**Solution: choosing one of the films that contain fluorine by its ionisation energy**

I search 8 films that contain fluorine for an ionisation energy of 2.54 eV, allowing 0.07 eV. One candidate at a time, I compute the ionisation energy with PBEsol in the unnamed code.

From earlier calculations, the candidates have the following mean nearest-neighbour distances.

\begin{tabular}{lrrr}
\hline
candidate & crystal structure & film & mean nearest-neighbour distance (Å) \\
\hline
SrF2(110) & – & 8 Å, Sr at the surface & 2.41 \\
Sr2NF(001) & Fd-3m & 13.2 Å & 2.54 \\
NaMgF3(001) & Pnma & 5.4 Å & 2.00 \\
SrCa2F6(10-10) & P-3m1 & 13.6 Å & 2.29 \\
K2NaAlF6(110) & Fm-3m & 8.6 Å & 2.02 \\
LiCu2F5(001) & Cmcm & 4.9 Å & 1.87 \\
RbSbF6(11-20) & R-3 & 11.6 Å & 2.03 \\
K2SiF6(110) & Fm-3m & 5.7 Å & 1.92 \\
\hline
\end{tabular}

Among films that contain fluorine, a larger mean nearest-neighbour distance has mostly gone with a lower ionisation energy in earlier results, and this guides my choice.

The first candidate is NaMgF3(001). Its ionisation energy is 7.73 eV.

Too high. I move to a larger mean nearest-neighbour distance and choose SrF2(110) (2.41 Å), which gives 6.61 eV.

The value is too high, so the next candidate is Sr2NF(001), with a larger mean nearest-neighbour distance of 2.54 Å. It yields 2.56 eV.

That matches the target of 2.54 eV within the tolerance, so I stop here.